The target was a minimum direct gap of 2.064 eV, within 0.100 eV, among 9 crystals of space group R3m. Each candidate was calculated separately with HSE06@PBE in GPAW 26.7.0. Structural relaxation had been carried out earlier with a different method, PBE.

The mean atomic mass was already known for every candidate, as listed below.

| candidate | mean atomic mass (u) |
|---|---|
| NaSbSeS | 64 |
| NaAsSeS | 52 |
| GaAlSb2 | 85 |
| NaPSeS | 41 |
| BaSrSO | 68 |
| MgCdSe2 | 74 |
| AlAsO3 | 30 |
| NaBiSeS | 86 |
| AlBN2 | 16 |

For crystals of space group R3m, earlier results showed that the minimum direct gap was mostly smaller where the mean atomic mass was higher. The search made use of this.

Calculation began with AlAsO3, whose minimum direct gap came out at 5.769 eV. Since the value was above the target, the search moved to a higher mean atomic mass with GaAlSb2, at 85 u, which gave 0.635 eV. A linear estimate through the last two results suggested a mean atomic mass near 70 u. The nearest remaining candidate, BaSrSO at 68 u, yielded 3.661 eV. The linear estimate from the last two results pointed to a mean atomic mass of about 77 u, and MgCdSe2, whose mean atomic mass was 74 u, came closest of the remaining crystals. It gave 2.065 eV. The result matched the target of 2.064 eV within the tolerance, so this crystal was the one sought.